**Searching crystals of space group P3m1 that contain carbon for a target shear modulus**

Which of 13 crystals of space group P3m1 that contain carbon has a shear modulus of 54.1 GPa, within 5.0 GPa? The shear modulus is calculated for one candidate at a time. The calculations use PBEsol in the unnamed code.

We start from known values. Earlier calculations give the formation energy of all candidates, listed here.

| candidate | formation energy (eV/atom) |
|---|---|
| TiTa3Al2C2 | −0.65 |
| Zr2HfC2N | −1.32 |
| Si11C | 0.16 |
| HfMoCN | −0.70 |
| Hf2WCN2 | −0.94 |
| SiPbC2 | 0.86 |
| TiSi5C6 | −0.20 |
| Ge2Sn3C | 0.49 |
| GePbC2 | 1.06 |
| Nb2V2CN3 | −0.94 |
| NbAlC2 | 0.04 |
| V3Ga2WC2 | −0.47 |
| Si4GeC | 0.29 |

Among crystals of space group P3m1 that contain carbon, a higher formation energy mostly goes with a lower shear modulus. Earlier results show this. We use it to pick the next candidate.

The first candidate is TiTa3Al2C2. Its shear modulus comes out at 129.5 GPa. That is too high. So the next crystal should have a higher formation energy. The choice is Si11C, with a formation energy of 0.16 eV/atom. It gives 58.8 GPa. This crystal meets the target of 54.1 GPa. The search is complete.